Among 9 crystals that contain nitrogen, we look for one whose density equals 11.0 g/cm³ to within 0.2 g/cm³. The density is calculated with SevenNet-l3i5 in SevenNet, one candidate after another. The mean atomic mass of each candidate is known beforehand and is listed below.

| candidate | mean atomic mass (u) |
|---|---|
| Mg2SiSnN4 (C2) | 31.4 |
| YInN2 (I4_1/amd) | 57.9 |
| HfTiN2 (P-6m2) | 63.6 |
| HfVN2 (Ama2) | 64.4 |
| V4CrN5 (I4/m) | 32.6 |
| Cr3InN4 (Pm-3m) | 40.9 |
| HfMoCN (P4/mmm) | 75.1 |
| NbCr2WN2 (P4/nmm) | 68.1 |
| Mg4Hf2SiGeN8 (P1) | 41.7 |

Since earlier results for crystals that contain nitrogen mostly pair a higher mean atomic mass with a higher density, we can use the mean atomic mass to steer the search among these candidates.

The first candidate is V4CrN5, and the calculation gives a density of 6.1 g/cm³. As the last result is too low, we pick HfVN2, whose mean atomic mass of 64.4 u is higher, and find 10.2 g/cm³. The straight line through the two most recent results reaches the target at a mean atomic mass of about 70.6 u. Choosing the nearest remaining crystal, NbCr2WN2 with 68.1 u, we find 10.2 g/cm³. Since the value is too low, the search turns to a higher mean atomic mass, choosing HfMoCN (75.1 u). It gives 11.0 g/cm³. That falls within the tolerance, so the search ends here with this crystal after four runs.